This example shows how to search for the biaxial strain in the (0001) plane that brings the mean nearest-neighbour distance of GaInSbN (R3m) to 2.2338 Å, within 0.0010 Å. Each run is a PBE calculation in GPAW. Runs are possible at -1, 0, +1 and +2 %, and at no other settings in between or beyond these.

Our first calculation is at 0 %. The result is 2.2266 Å. At the moment the value is too low. It helps to recall that stretching a crystal usually moves its atoms apart. Following this, we choose +2 %, and the result is 2.2401 Å. If we draw a straight line through the last two results, it meets the target at roughly +1.1 %. We therefore run at +1 %, the closest available setting, and get 2.2332 Å. That is close enough to the target of 2.2338 Å, and we can stop.